**Finding the biaxial strain in the (10-10) plane that gives AlAgO2 (R-3m) a desired volume per atom**

For AlAgO2 (R-3m), the biaxial strain in the (10-10) plane is sought at which its volume per atom comes to 11.447 Å³, within 0.020 Å³, by means of HSE06 calculations performed with the unnamed plane-wave code. Calculations are available only at 0, +0.8, +1.6 and +2.4 %, so the answer can be given only in terms of these settings.

The search begins at 0 %, where the calculation yields 11.032 Å³. The present value is too low. Given that stretching a crystal usually gives it more volume, the appropriate step is towards +0.8 %, and the run at that setting returned 11.165 Å³.

A linear estimate based on the last two runs puts the target near +2.50 %. Since the closest setting available is +2.4 %, the run is made there, with a result of 11.438 Å³. This lies within the tolerance of the target, and the search therefore ends here.